Finding the biaxial strain in the (001) plane that gives Rh (fcc) a chosen density

The question is which biaxial strain in the (001) plane brings the density of Rh (fcc) to 12.74 g/cm³, within 0.02 g/cm³. Calculations with r2SCAN in the unnamed code answer it. The available settings are -3, -2, -1 and 0 %. No others can be run.

Starting at 0 % yields 12.46 g/cm³. The value so far is too low. It is known that stretching a crystal usually lowers its density. This points to -2 %. The run there gave 12.73 g/cm³. The result lies within the tolerance. No further runs are needed.